Searching crystals that contain zinc for a target band gap

This search goes through 12 crystals that contain zinc until one reaches a band gap of 2.874 eV within 0.100 eV. Calculations use HSE06 in VASP 6.6.1, one candidate at a time. All calculations start from structures relaxed with r2SCAN. The mean atomic mass is available for each candidate beforehand:

| candidate | mean atomic mass (u) |
|---|---|
| ZnAu2SiS4 (Pmn2_1) | 76.96 |
| ZnCdSiGeO6 (Pc) | 37.45 |
| Zn4CdSe2S3 (R3m) | 62.81 |
| Zn4TeSe3 (P3m1) | 78.25 |
| Mg2ZnHgS4 (I-42m) | 55.35 |
| Mg2ZnHgTeS3 (Cm) | 67.30 |
| ZnInAsTe (R3m) | 95.68 |
| Zn2GePb2O8 (C2/m) | 57.37 |
| ZnPbS2 (P4/mmm) | 84.17 |
| Zn2GeSnAs4 (I-42m) | 77.72 |
| ZnCdHgS3 (Imm2) | 79.09 |
| ZnSn4Se5 (I4/mmm) | 93.51 |

The choice of candidate follows a trend seen in earlier results for crystals that contain zinc: a higher mean atomic mass mostly comes with a smaller band gap.

We start with Mg2ZnHgTeS3. Its band gap comes out as 2.261 eV. That is too low, so a crystal with a lower mean atomic mass comes next: Mg2ZnHgS4, with a mean atomic mass of 55.35 u. It gives 2.811 eV. This crystal meets the target of 2.874 eV within tolerance, so the search stops.